We want the biaxial strain in the (0001) plane at which ZrTiS4 (P-3m1) has a density of 3.70 g/cm³, give or take 0.01 g/cm³, and find it with MACE-MPA-0+D3(BJ) in MACE. Any answer must be taken from the settings that can actually be run, which are -2.4, -1.2, 0, +1.2 and +2.4 %.

The first run, at 0 %, gives 3.58 g/cm³.

The current value is too low. It is known that stretching a crystal usually lowers its density, so -2.4 % is the sensible next step. The run at -2.4 % gives 3.71 g/cm³.

This meets the target of 3.70 g/cm³ within the tolerance, so no further runs are needed.